**Searching among crystals of space group Cmc2_1 that contain sulfur for a given transverse speed of sound**

The task is to find, among 8 crystals of space group Cmc2_1 that contain sulfur, a crystal with a transverse speed of sound of 1.73 km/s, to within 0.03 km/s. Each candidate is calculated separately with PBEsol in VASP. Earlier calculations give the volume per atom of each candidate. The table below lists these values.

| candidate | volume per atom (Å³) |
|---|---|
| Mg2CdSeS2 | 24.334 |
| CsKS3 | 29.530 |
| Li2S3 | 18.055 |
| Mg3Se2S | 24.865 |
| CsRbS3 | 30.970 |
| CdHg2SeS2 | 26.400 |
| Cs2S3 | 33.117 |
| RbKS3 | 27.545 |

A trend from earlier results guides the choice. Among crystals of space group Cmc2_1 that contain sulfur, those whose volume per atom is larger mostly have a transverse speed of sound that is lower. The search opens with Li2S3, whose transverse speed of sound turns out to be 2.64 km/s. The value is above the target. We therefore choose RbKS3, which has a larger volume per atom of 27.545 Å³, and obtain 1.94 km/s. Following the straight line through the last two results leads to a volume per atom near 30.392 Å³. The best match left is CsRbS3, at 30.970 Å³. Its value is 1.54 km/s. The last two results define a straight line. It reaches the target at a volume per atom of roughly 29.343 Å³, so we take CsKS3, with 29.530 Å³. The result is 1.72 km/s. This crystal meets the target of 1.73 km/s. The search took four runs.